**Picking one of the crystals of space group P-3m1 by its formation energy**

Here is our question. Which of 14 crystals of space group P-3m1 has a formation energy of −2.62 eV/atom, within 0.10 eV/atom? We calculate the formation energy for one candidate at a time, using PBEsol in CP2K.

Earlier calculations give the mean nearest-neighbour distance of each candidate. The table below lists these values.

| candidate | mean nearest-neighbour distance (Å) |
|---|---|
| Hf2Ta | 3.024 |
| FeCo2Si6 | 2.306 |
| Hf2Nb | 2.910 |
| SrZn2N2 | 2.224 |
| TiTaN2 | 2.166 |
| Ba2SrHf3O9 | 2.235 |
| Bi2SbTe3 | 3.205 |
| Rb2BaMgP2O8 | 1.867 |
| ZrMoN2 | 2.210 |
| Mg3SeO2 | 2.292 |
| Hf2V | 2.768 |
| RbAgBr2 | 3.030 |
| LiNiSn2 | 2.639 |
| Ag3Bi2 | 2.896 |

Here is a useful pattern from earlier results. Among crystals of space group P-3m1, the formation energy is mostly higher when the mean nearest-neighbour distance is larger. This guides the search.

We start with Hf2Ta. The calculation gives 0.17 eV/atom.

This result is too high. So we pick a crystal with a smaller mean nearest-neighbour distance. We choose Rb2BaMgP2O8, whose mean nearest-neighbour distance is 1.867 Å. It gives −2.56 eV/atom.

That is a match. The crystal meets the target of −2.62 eV/atom, and the search ends after two runs.